Searching crystals that contain magnesium for a target effective electron mass

Among 11 crystals that contain magnesium, one with an effective electron mass of 0.128 mₑ (tolerance 0.020 mₑ) is sought. Each candidate is calculated separately, PBE in FLEUR. The crystal structures had been relaxed with PBEsol before these calculations. The table lists the minimum direct gap of each candidate, taken from earlier calculations.

```
candidate	minimum direct gap (eV)
MgZn2Se3 (P3m1)	1.56
Mg2SeS (R-3m)	2.76
CaMg2Bi2 (P-3m1)	0.57
Mg2PCl (P-6m2)	1.24
Mg6As3P (R-3m)	0.81
MgCdTe2 (R3m)	1.38
MgF2 (Pa-3)	7.05
KMgF3 (cubic perovskite)	7.58
Mg5Zn2O7 (C2/m)	3.45
MgHgTe2 (P3m1)	0.33
CaMgGe (half-Heusler)	1.18
```

The choice of candidates follows a trend seen earlier for crystals that contain magnesium. Those with a larger minimum direct gap mostly have a larger effective electron mass.

1. The search starts at CaMg2Bi2, which gives an effective electron mass of 0.045 mₑ.
2. Below target. Next is MgZn2Se3, with a larger minimum direct gap of 1.56 eV: 0.127 mₑ.

This crystal matches the target within the tolerance, which ends the search after two runs.